Using PBE+D3(BJ) in VASP 6.6.1, we calculate the band gap of 13 crystals of four elements one after the other until one reaches 1.497 eV within 0.200 eV. The crystal structures used here come from an earlier relaxation with PBEsol. The table below gives the known mean atomic mass of each candidate.

```
candidate    structure  mean atomic mass (u)
CsKB6H6          F-43m                  17.4
GaIn3SbAs3        Pmm2                  95.1
Ba8P4H2O        I4/mmm                  82.7
SiGe8SnC2           Cm                  62.7
Cd2SiGeN4         P3m1                  47.7
K2NaAlF6         Fm-3m                  24.2
Al2GaAsP2           Cm                  43.4
AlGa2In2As5        R3m                  77.1
AlBPN           Pmc2_1                  20.7
GaIn3As2P2          Cm                  78.2
AlGaIn2P4           Cm                  56.3
Zn5CdTe2S4          Cm                  68.6
Mg2ZnCdO4         Pmm2                  36.3
```

The choice of the next candidate follows a trend seen in earlier results for crystals of four elements: a higher mean atomic mass mostly comes with a smaller band gap.

For SiGe8SnC2, our first candidate, the calculation yields 0.000 eV. This result is too low, so we turn to a crystal with a lower mean atomic mass: Al2GaAsP2, whose mean atomic mass is 43.4 u. It gives 1.397 eV. The crystal therefore satisfies the condition, and the search stops here.